# Candidate crystals of space group P4/mmm that contain ruthenium for a prescribed density of states near the Fermi level

The search covers 13 crystals of space group P4/mmm that contain ruthenium. The target is a density of states near the Fermi level of 0.304 states/eV per atom with a tolerance of 0.030 states/eV per atom, and each candidate is calculated singly with HSE06 in the unnamed plane-wave code.

Previous calculations have determined the volume per atom of all candidates. The table gives these results.

| candidate | volume per atom (Å³) |
|---|---|
| AlRu3Mo2 | 13.928 |
| Ru2WMo | 14.424 |
| Al3Rh2Ru | 13.084 |
| AlRu3W2 | 14.076 |
| Ti3Ru2W | 14.781 |
| Ta2AlRu3 | 14.772 |
| Al4Ni3Ru | 12.121 |
| Ru4SiGe | 14.800 |
| Al3NiRu2 | 12.773 |
| Al2CuRu3 | 12.970 |
| Ti5Ru3 | 14.802 |
| Al3Cu2Ru | 13.245 |
| Al3Co2Ru | 11.882 |

In crystals of space group P4/mmm that contain ruthenium, the density of states near the Fermi level has mostly increased with the volume per atom in earlier results. The search relies on this tendency when choosing candidates.

1. The calculation begins with Ru4SiGe and yields 0.907 states/eV per atom.
2. The result is above the target. Moving to a smaller volume per atom leads to Al3NiRu2, whose volume per atom is 12.773 Å³. The calculation gives 0.295 states/eV per atom.

This crystal is therefore the one sought, and the search ends.